Which of 11 crystals that contain cadmium had a maximum zone-centre phonon frequency without LO shift of 281.28 cm⁻¹, within 20.00 cm⁻¹? To find out, we calculated the maximum zone-centre phonon frequency without LO shift of one candidate at a time, using PBE in VASP. Earlier calculations had given us the bulk modulus for each candidate. The table below lists them.

```
candidate,structure,bulk modulus (GPa)
MgZn2CdTe4,Cm,38.8
CdAl2O4,spinel,174.0
ZnCd2TeSe2,P3m1,44.5
TaCd2BiO6,R-3,140.6
Y2ZrCdO6,P2_1/c,99.0
Cd3TeSeS,P3m1,42.7
CaCdAsI,Pmm2,18.5
CdHg3Te3S,Pmm2,36.9
MgZn2CdSe4,P-42m,50.8
CdSe,wurtzite,44.6
Mg4CdS5,R3m,55.3
```

Among crystals that contain cadmium, a higher bulk modulus had mostly gone together with a higher maximum zone-centre phonon frequency without LO shift in earlier results. This pattern helped us decide which candidate to try.

The first candidate was CdAl2O4, and its maximum zone-centre phonon frequency without LO shift came out as 747.51 cm⁻¹. The last value was too high, so we looked for a lower bulk modulus. With 55.3 GPa, Mg4CdS5 fit, and it gave 394.89 cm⁻¹. Since the value was too high, the next candidate needed a lower bulk modulus. We took CdHg3Te3S (36.9 GPa), which gave 214.09 cm⁻¹. From a linear estimate through the last two points, the target lay near a bulk modulus of 43.7 GPa. The nearest candidate left was ZnCd2TeSe2, with 44.5 GPa. Its result was 204.66 cm⁻¹. The result for ZnCd2TeSe2 moved away from the target, against the rule of thumb. So the bulk modulus was not all that mattered. We continued the search. Since the value was too low, the next candidate needed a higher bulk modulus. We took MgZn2CdSe4 (50.8 GPa), which gave 284.16 cm⁻¹. The value lay within the tolerance, so this crystal was the one, and the search was complete after five runs.